Matching a wanted density in HfTiO4 (Pmmm) by changing the strain along [100] under uniaxial stress

I search for the strain along [100] under uniaxial stress that gives HfTiO4 (Pmmm) a density of 7.077 g/cm³, within 0.005 g/cm³. The runs use PBEsol in VASP. Keep in mind that the setup allows -3.6, -2.4, -1.2 and 0 % and nothing else.

Starting at 0 %, I get a value of 7.048 g/cm³. So far the value comes out too low. I choose -1.2 % next because stretching a crystal usually lowers its density, and it gives 7.077 g/cm³. This lies within the tolerance, so I stop the search.